The task here is to find the biaxial strain in its plane that brings the band gap of BSb (single layer) to 0.48 eV, with a tolerance of 0.01 eV. The answer comes from calculations with r2SCAN using GPAW 26.7.0. Calculations are available only at the following settings: -1, 0, +1 and +2 %.

At 0 %, the first calculation gives 0.44 eV. Too low, then. One result alone does not show the direction, so the next run is at −1 %. The result is 0.41 eV. From a straight line through the two most recent results, the target lies at about +1.3 %. So the next run is at +1 %, the nearest available setting. It gives 0.48 eV. That is close enough to 0.48 eV, and the search stops after three runs.